Target: a density of 13.40 g/cm³ for TaWMoN3 (R3), within 0.01 g/cm³. Setting varied: strain along [0001] under uniaxial stress. Method: r2SCAN in VASP. Only the settings -0.75, 0, +0.75 and +1.5 % can be used here, so any value in between has to be judged from these runs.

Run 1 is at 0 % and yields 13.50 g/cm³.

The current value is too high, and stretching a crystal usually lowers its density. This points to +0.75 % as the next setting. The run gives 13.45 g/cm³.

A linear estimate from the last two runs puts the target near +1.50 %. We run at +1.5 %, the closest available setting, and get 13.40 g/cm³.

That result is close enough to the target, and the search ends.